There are 12 crystals that contain sulfur to choose from. We want one with an effective hole mass of 0.33 mₑ, give or take 0.03 mₑ. Each candidate is calculated in turn with r2SCAN+rVV10 in VASP. The structures themselves were not relaxed here. That was done before, with PBE.

For each candidate, the band gap comes from earlier calculations. They are listed here.

| candidate | band gap (eV) |
|---|---|
| ZrTi3S6O2 (Amm2) | 0.34 |
| SrScCuS3 (Cmcm) | 1.17 |
| Zr2TiSnS8 (C2/c) | 0.32 |
| Mg3CdTe3S (Pmm2) | 1.87 |
| ZrTi3S2O6 (C2/m) | 0.41 |
| LuAlGa2S6 (R3) | 1.42 |
| Mg3TeSeS (P3m1) | 1.93 |
| LuAl2GaS6 (R3) | 2.23 |
| SrLuCuS3 (Cmcm) | 1.57 |
| Cd2TeS (Cm) | 0.81 |
| Ca3Se2S (P-6m2) | 2.61 |
| SiSn3S8 (C2) | 1.98 |

A rule of thumb guides the next pick. In earlier results for crystals that contain sulfur, those with a larger band gap mostly have a larger effective hole mass. For Ca3Se2S, the first candidate, the effective hole mass is 0.62 mₑ. Too high. Mg3CdTe3S has a smaller band gap, namely 1.87 eV, so it comes next. It gives 0.57 mₑ. That is too high. So the next crystal should have a smaller band gap. We pick LuAlGa2S6, with 1.42 eV. It gives 1.18 mₑ. The result for LuAlGa2S6 moved away from the target, against the rule of thumb. So the band gap is not all that counts. The search goes on. To bring the value down, we need a smaller band gap. Zr2TiSnS8 has 0.32 eV and gives 0.35 mₑ. The result is within the tolerance of the target value. This crystal is the answer.